Calculations with PBE in VASP 6.6.1 were used to find the strain along [0001] under uniaxial stress giving HfTi2Nb2N5 (R3m) a volume per atom of 10.548 Å³, within 0.008 Å³. Only the settings -2, -1, 0, +1 and +2 % were available for the runs.

At 0 %, the first run gave 10.508 Å³. The result up to this point was too low, and stretching a crystal usually gives it more volume. The search therefore went on with +2 %, which gave 10.594 Å³. From the last two runs, a linear estimate pointed to about +0.9 %. At +1 %, the nearest setting available, the result was 10.550 Å³. This was close enough to 10.548 Å³, and the search was closed after three runs.

All runs described above are listed below in the order in which they were made.

```
strain (%),volume per atom (Å³)
0,10.508
2,10.594
1,10.550
```